This section searches 10 crystals of space group Cm for a crystal with a longitudinal speed of sound of 3.519 km/s, to within 0.100 km/s. Each candidate in turn is calculated in SevenNet with SevenNet-0. For every candidate the volume per atom is already known from earlier calculations. The table below collects these values.

```
candidate      volume per atom (Å³)
Hf2Ti3NbN6                    10.62
Zr2HfTiSi8                    16.17
Al3GaS6                       19.20
Nb3W3C2N4                     10.83
Al4BP5                        18.80
AlGa2In3N6                    13.63
CuAgSi4As6                    22.01
CaMg2CdO4                     14.89
Ag2HgSiTe2SeO                 26.80
AlGaIn2S6                     21.92
```

Previous results for crystals of space group Cm indicate that a larger volume per atom mostly comes with a lower longitudinal speed of sound. Candidates are chosen with this in mind.

Calculated first, Al4BP5 has a longitudinal speed of sound of 7.815 km/s. With the last value too high, Ag2HgSiTe2SeO is taken next, as its volume per atom (26.80 Å³) is larger. The calculation yields 2.418 km/s. The result lies below the target. The next candidate therefore has a smaller volume per atom, namely AlGaIn2S6 at 21.92 Å³, and gives 4.534 km/s. Drawing a straight line through the last two points, one expects the target at a volume per atom of roughly 24.26 Å³. The nearest remaining crystal is CuAgSi4As6, with 22.01 Å³, which yields 4.194 km/s. In this case the search yields no crystal that meets the requirement. According to the calculations and the rule that directed the choice of candidates, the volume per atom sought lies between 22.01 Å³ and 26.80 Å³. None of the untried crystals has a value there. The closest of the results, 4.194 km/s, was obtained for CuAgSi4As6 in the course of four runs.